# Searching among crystals that contain calcium for a chosen effective electron mass

The search here runs through 13 crystals that contain calcium, looking for an effective electron mass of 0.91 mₑ within 0.02 mₑ. Each candidate is calculated in turn with PBEsol, using SIESTA 5.4.2. Previous calculations supply the band gap for all of the candidates, collected here.

```
candidate	structure	band gap (eV)
SrCaZr2O6	Pmm2	3.3
CaSO4	Cmcm	5.9
Ca3SeS2	P-6m2	1.8
Sr2CaO3	P-3m1	3.2
CaZnCdSe3	P3m1	1.1
SrCaZr2O6	I-42m	3.7
BaCaHf2O6	P4/mmm	3.5
Ca2ZrSnS6	P2_1/c	0.6
CaMg2Bi2	P-3m1	0.5
K2Ca2SbAs	P4mm	1.5
K5Ca2P3	I4/mmm	0.6
Ca3Mg3N4	P2/m	0.4
Ca2ZnH6	I4/mmm	0.5
```

A useful pattern holds for crystals that contain calcium in earlier results: a larger band gap mostly comes with a larger effective electron mass.

The first candidate is Ca2ZrSnS6, and its effective electron mass comes out as 0.47 mₑ.

Since the value is below the target, SrCaZr2O6 (I-42m) follows, its band gap of 3.7 eV being larger. It returns 0.90 mₑ.

That matches the target of 0.91 mₑ, so this crystal is the one sought.